## How the volume per atom of CoPd3Te2Se2 (P3m1) responds to biaxial strain in the (0001) plane

The target is a volume per atom of 20.04 Å³ for CoPd3Te2Se2 (P3m1), with a tolerance of 0.03 Å³. The setting varied is the biaxial strain in the (0001) plane. Each run uses MACE-MPA-0 in MACE. The set of possible settings was limited to -1.2, 0, +1.2 and +2.4 %.

A first calculation at 0 % returns 19.60 Å³. The value obtained so far is too low. Since stretching a crystal usually gives it more volume, the search moves to +2.4 %. This run gives 20.05 Å³. This value meets the target of 20.04 Å³ within the tolerance. The search is complete. By interpolation, the setting for exactly 20.04 Å³ is about +2.35 %.